Search for a target defect formation energy among magnesium vacancies

Calculations with r2SCAN in VASP, made for one candidate at a time, are used to identify which of 12 magnesium vacancies has a defect formation energy of 10.3 eV, within 0.4 eV.

For each candidate, the outward shift of the neighbours is known from earlier calculations and is given here.

```
candidate    crystal structure                                                defect  mean outward shift of neighbours (Å)
MgTiAl2O6                P-3m1                          Mg vacancy, cell of 39 atoms                                 0.164
Li3MgAl4                 P-4m2                          Mg vacancy, cell of 31 atoms                                -0.157
Mg2BiSb3O12               Cmm2            Mg vacancy (site 1 of 2), cell of 35 atoms                                 0.052
MgSc2S4                 spinel                          Mg vacancy, cell of 27 atoms                                 0.035
MgSiO3                     R3c                          Mg vacancy, cell of 39 atoms                                 0.091
Mg4SiGeO8                 P3m1            Mg vacancy (site 2 of 2), cell of 27 atoms                                 0.072
MgSb2O6               P4_2/mnm                          Mg vacancy, cell of 35 atoms                                 0.060
Mg5Te3Se2                 C2/m            Mg vacancy (site 3 of 3), cell of 39 atoms                                 0.068
Mg3Zn2CdO6                P3m1            Mg vacancy (site 2 of 3), cell of 35 atoms                                 0.256
Mg4Pd3                     R-3  Mg vacancy (next to 2 Mg and 6 Pd), cell of 27 atoms                                -0.310
LiMgAs            half-Heusler                          Mg vacancy, cell of 23 atoms                                 0.051
CaMg3H8                   Immm            Mg vacancy (site 2 of 2), cell of 23 atoms                                -0.122
```

Earlier results for magnesium vacancies show that those with a larger outward shift of the neighbours mostly have a higher defect formation energy, and this guides the choice. First in line is the Mg vacancy in MgSiO3. Its calculated defect formation energy is 9.0 eV. This is too low, so a crystal with a larger outward shift of the neighbours comes next: the Mg vacancy in MgTiAl2O6, whose outward shift of the neighbours is 0.164 Å. It gives 10.2 eV. With this value inside the tolerance, the search is complete after two runs.